## Matching a target electron affinity among films with (100) faces that contain oxygen

The aim is to find, among 9 films with (100) faces that contain oxygen, one whose electron affinity is 5.08 eV within 0.10 eV. Candidates are done one at a time, with PBE in Quantum ESPRESSO 7.5.

The table below gives the band gap of each candidate, taken from earlier calculations.

| candidate | crystal structure | film | band gap (eV) |
|---|---|---|---|
| BaSrZr2O6(100) | I-42m | 5.9 Å | 3.5 |
| NbGaO4(100) | Cmmm | 6.5 Å | 1.8 |
| TiWO5(100) | Pmn2_1 | 3.8 Å | 2.7 |
| YTaO4(100) | P2_1 | 15.5 Å | 3.0 |
| Al2O3(100) | Pbcn | 14.2 Å | 4.0 |
| HfTiO4(100) | P-42_1m | 4.8 Å | 3.6 |
| NbMnO4(100) | I-4m2 | 3.9 Å | 1.1 |
| LaLuO3(100) | Pnma | 12.0 Å | 3.2 |
| ZnSiO3(100) | C2/m | 11.8 Å | 1.4 |

Earlier results for films with (100) faces that contain oxygen show that a larger band gap mostly goes with a smaller electron affinity. This guides the choice among the candidates. LaLuO3(100) goes first and gives 2.11 eV. This is below the target. A candidate with a smaller band gap is needed, and NbMnO4(100) (1.1 eV) is chosen. It gives 5.52 eV. Joining the last two results with a straight line gives a target band gap of about 1.4 eV. Next is ZnSiO3(100), the closest left at 1.4 eV. It gives 4.96 eV. The search ends without a match. The results so far and the rule behind the search put the wanted band gap between 1.1 eV and 1.4 eV. No untried candidate falls in that range. The closest result was for ZnSiO3(100), at 4.96 eV.